Pressure and the minimum direct gap of BiFeO3 (R3c): locating a target value

We want the minimum direct gap of BiFeO3 (R3c) to be 1.797 eV, within 0.010 eV. The question is which pressure gives this. Calculations with r2SCAN in VASP answer it. The allowed settings are 0, 2, 4 and 8 GPa. We cannot run a calculation at any other setting.

We start at 0 GPa. The result is 1.895 eV. Step 2. The value from the first run is too high. That run used an end setting, so all remaining settings lie on one side of it. We take 4 GPa next. The result is 1.838 eV.

Fit a straight line to the last two points. The target falls at about 6.9 GPa. So the next run is at 8 GPa. It gives 1.768 eV. The search ends without a match. The results for 4 GPa and 8 GPa lie on either side of 1.797 eV. Both miss the tolerance. We report 8 GPa, which comes closest with 1.768 eV. Drawing a straight line between the two results gives about 6.3 GPa for the target.